A target minimum direct gap among crystals that contain tin

Among 11 crystals that contain tin, the aim is one with a minimum direct gap of 2.99 eV, give or take 0.10 eV. The minimum direct gap is calculated with r2SCAN in the unnamed plane-wave code for one candidate after another. The table below lists the volume per atom of each candidate, taken from earlier calculations.

```
candidate	volume per atom (Å³)
Si3Ge4Sn (P-4m2)	23.0
Sr4TiSnO8 (C2/m)	14.2
Si3SnO8 (C2/m)	8.8
CdCu2SnS4 (I-42m)	21.2
LiTiSnBiO6 (R3)	12.0
Li2WSnO6 (P4/m)	11.2
Ti2SnPb3O9 (Cm)	13.0
SnC7 (P-43m)	8.1
SiSnN2O (Cc)	14.9
SnPb6S7 (R-3m)	26.4
Sn5PbTe6 (C2/m)	32.8
```

Previous results offer a hint for crystals that contain tin: where the volume per atom is larger, the minimum direct gap is mostly smaller.

The search starts with Li2WSnO6, which gives 3.15 eV. Since the value is above the target, Ti2SnPb3O9 follows, its volume per atom of 13.0 Å³ being larger. It returns 3.03 eV. That matches the target of 2.99 eV, so this crystal is the one sought.